Target band gap of RbAlSiO4 (P6_3) and the strain along [11-20] under uniaxial stress that yields it

Calculations with PBE in VASP 6.6.1 determine at which strain along [11-20] under uniaxial stress the band gap of RbAlSiO4 (P6_3) comes to 4.63 eV within 0.01 eV. The available settings are limited to -3, -1.5, 0, +1.5 and +3 %.

At 0 %, the first calculation yields 4.53 eV. Since one run alone does not reveal the direction and the value is too low, we try +1.5 % next and obtain 4.47 eV.

The last two runs define a straight line that meets the target at about −2.5 %. We therefore calculate at −3 %, the nearest option, which gives 4.63 eV. This lies within the tolerance of the target, and the search ends here.